# Density of ZrHfO4 (Pc) as a function of biaxial strain in the (001) plane

The goal is a density of 8.23 g/cm³ for ZrHfO4 (Pc), within 0.01 g/cm³. The setting varied is the biaxial strain in the (001) plane. Calculations use PET-OMat-S+D3(BJ) in UPET. Runs are possible only at the following settings: -1, -0.5, 0, +0.5 and +1 %.

At +1 %, the first run gives 8.12 g/cm³.

The value so far is too low. Since stretching a crystal usually lowers its density, the next setting is taken from the side this points to. That setting is 0 %. It gives 8.23 g/cm³. The result is close enough to the target. The search finishes after two runs.